A crystal with the wanted band gap among crystals that contain antimony

The task is to find, among 11 crystals that contain antimony, one whose band gap is 1.05 eV, within 0.04 eV. I calculate candidates one by one with SCAN in VASP. The structures come from an earlier relaxation with PBEsol, not with the method used here. The table below lists the mean atomic mass of each candidate, which is already known.

```
candidate           mean atomic mass (u)
Sb3As4P (R3m)                      86.99
Cr3WSb4 (P2/m)                    103.36
Ga5SbAs2P2 (I-4m2)                 68.22
MnPtSb (P4_2/mmc)                 123.93
MnPtSb (P-43m)                    123.93
K2NbSbO6 (P4/mmm)                  38.89
CuSbS2O8 (Pm)                      31.45
AlGa3Sb4 (R3m)                     90.40
ScFeSb2O6 (R3m)                    44.03
B5SbAs2P2 (I-4m2)                  38.76
Al2SbP (R3m)                       51.67
```

The choice follows a trend from earlier results for crystals that contain antimony: a higher mean atomic mass mostly comes with a smaller band gap.

For Cr3WSb4, the first candidate, the band gap comes out at 0.00 eV. The value is too low. Next is K2NbSbO6, with a lower mean atomic mass of 38.89 u, and it gives 1.03 eV. That is within the tolerance, so this is the crystal the search was for.